Search over strain along [11-20] under uniaxial stress for a target transverse strain in Si3Ge5 (P3m1)

Using UPET 0.3.1 with PET-OMAD-S, we look for the strain along [11-20] under uniaxial stress at which the transverse strain of Si3Ge5 (P3m1) comes to 0.19 %, to within 0.02 %. At settings other than -1, -0.5, +0.5 and +1 %, no runs can be done.

With +1 % as the starting point, the value is -0.24 %. So far the result is too low. Because a crystal that is stretched in one direction usually shrinks across it, the search turns to +0.5 %. The run there gives -0.12 %. Following a straight line through the last two runs leads to about -0.79 %. At -1 %, nearest to that, the result is 0.23 %. Results at -1 % and +0.5 % lie on either side of the target. At -0.5 %, between them, the value is 0.11 %. Closest to the target of 0.19 % is -1 %, at 0.23 %, but it still lies outside the tolerance, as does the other neighbouring setting. The two settings, -1 % and -0.5 %, bracket the target. A straight line between their results meets it at about -0.83 %.